At which thickness of a film with (001) faces does the band gap of Na2SO4 (Fddd) reach 6.630 eV within 0.009 eV? Determined by calculations with HSE06@PBE in GPAW. Prior structure relaxation: PBEsol. Of all settings, only 6.2, 9.3, 12.3 and 15.4 Å can be used for runs.

Starting at 15.4 Å, the result is 6.658 eV. With the value from the extreme setting too high, the search moves inward to 12.3 Å, which gives 6.631 eV. The search is complete after two runs, as this result lies within tolerance.